### Matching a target maximum zone-centre phonon frequency without LO shift within crystals that contain indium

A crystal is sought among 12 crystals that contain indium whose maximum zone-centre phonon frequency without LO shift lies within 20.00 cm⁻¹ of 637.78 cm⁻¹. The candidates are calculated in turn with MACE-MPA-0+D3(BJ), run in MACE 0.3.16.

The following table gives the known mean atomic mass of every candidate.

```
candidate   structure  mean atomic mass (u)
AlInO3             Cm                  38.0
AlGaIn2O6          R3                  42.2
ScInN2            R3m                  46.9
Al2In3As5          Cm                  77.3
In2PN           P-4m2                  68.7
AlInSbAs         Pmm2                  84.6
Sc2Al2InN5        R3m                  32.9
Ga2In2Se3S       P3m1                  79.8
NbInC2         P6_3mc                  57.9
Ba2GaIn3O8         P3                  58.3
ScInO3           P3m1                  41.6
InAgSe2         P-4m2                  95.2
```

For crystals that contain indium, earlier results suggest that a higher mean atomic mass usually comes with a lower maximum zone-centre phonon frequency without LO shift, so the choice follows that trend. The calculation for Sc2Al2InN5, the first candidate, gives a maximum zone-centre phonon frequency without LO shift of 683.25 cm⁻¹. Since the value exceeds the target, we turn to a crystal with a higher mean atomic mass, ScInO3 (41.6 u). Its result is 623.16 cm⁻¹. Since this value is within the tolerance of the target, the crystal is the one sought, found after two runs.